Which of 13 films with (11-20) faces reaches a surface energy of 0.316 J/m², within 0.050 J/m²? We answer by computing candidates in turn with SevenNet-l3i5+D3(BJ) in SevenNet 0.13.0.

Previous calculations provide the mean nearest-neighbour distance for all candidates. The table below collects them.

```
candidate        crystal structure    film  mean nearest-neighbour distance (Å)
Sc2O3(11-20)                   R3m   6.8 Å                               1.9888
MgSiO3(11-20)                  R3c   9.7 Å                               1.7412
MgCdSeS(11-20)                 R3m   4.2 Å                               2.4450
ZnCd2Te3(11-20)               P3m1   9.2 Å                               2.7048
BaAgBi(11-20)             P6_3/mmc   9.8 Å                               3.0393
CsGeCl3(11-20)                 R3m   7.7 Å                               2.6034
MgZnSe2(11-20)                 R3m  10.2 Å                               2.4557
LaYO3(11-20)                  P3m1   7.6 Å                               2.2263
ZnCdTe2(11-20)                 R3m   4.4 Å                               2.6418
LiTaO3(11-20)                  R3c  10.3 Å                               1.9073
In3SbAs2(11-20)               P3m1   8.8 Å                               2.6893
In2AsP(11-20)                  R3m   4.3 Å                               2.5518
MgZnO2(11-20)                 R-3m   6.0 Å                               2.0198
```

Previous results on films with (11-20) faces indicate that the surface energy is mostly lower where the mean nearest-neighbour distance is larger. The search relies on this trend.

MgZnSe2(11-20) is calculated first. The result is 0.630 J/m². The value lies above the target, so we move to a larger mean nearest-neighbour distance. ZnCdTe2(11-20) has 2.6418 Å and gives 0.313 J/m². This lies within the tolerance, so this crystal is the one looked for.